## Finding a crystal with a chosen minimum optical phonon frequency among crystals of space group Pm

We search 14 crystals of space group Pm for a minimum optical phonon frequency of 52.3 cm⁻¹, within 2.0 cm⁻¹. Each candidate needs its own calculation. These use SevenNet-0 in SevenNet 0.13.0.

The volume per atom of each candidate was calculated earlier. The next table gives these values.

| candidate | volume per atom (Å³) |
|---|---|
| Cs2PNO6 | 23.44 |
| Cd4Te2SeS | 32.09 |
| La2Y2N3F3 | 17.38 |
| Si3Ge2SnN8 | 12.30 |
| Ni4Pt3IrSi8 | 13.84 |
| Mg3Ni4Si3 | 14.24 |
| Zr2TaWSi4 | 16.21 |
| NiPtIr2Ge4 | 15.68 |
| NiAg4PdSn2 | 17.66 |
| PdIrSiGe | 15.72 |
| Cu5PdSn2 | 14.81 |
| PdPt2RuGe4 | 16.54 |
| HfSi5N8 | 11.64 |
| Zn3Ni4Si3 | 12.91 |

Earlier results for crystals of space group Pm show a trend. Those with a larger volume per atom mostly have a lower minimum optical phonon frequency. We use this to choose the next candidate.

We begin with HfSi5N8, which gives 64.9 cm⁻¹.

The last result is too high. We therefore try Cu5PdSn2, whose volume per atom of 14.81 Å³ is larger. This gives 71.1 cm⁻¹.

With Cu5PdSn2, the result moved in the wrong direction. The rule of thumb failed here. Other factors besides the volume per atom must matter. The search goes on. We are above the target. Next is NiAg4PdSn2, with a larger volume per atom of 17.66 Å³. Its result is 51.0 cm⁻¹.

The value agrees with 52.3 cm⁻¹ within the tolerance. So this crystal is the one we wanted.